**Locating the biaxial strain in the (001) plane that yields a desired density for Ta3Nb3Br16 (Cm)**

For Ta3Nb3Br16 (Cm), we vary the biaxial strain in the (001) plane until the density matches 6.12 g/cm³ to within 0.01 g/cm³, calculated with rev-vdW-DF2 in CP2K. Runs can be carried out only at -0.5, 0, +0.5 and +1 %, with no intermediate settings.

The search begins at 0 %, with a result of 6.16 g/cm³.

+0.5 % is chosen next because the value is too high and stretching a crystal usually lowers its density. This run gives 6.12 g/cm³. The search is complete after two runs, since this value matches the target within the tolerance.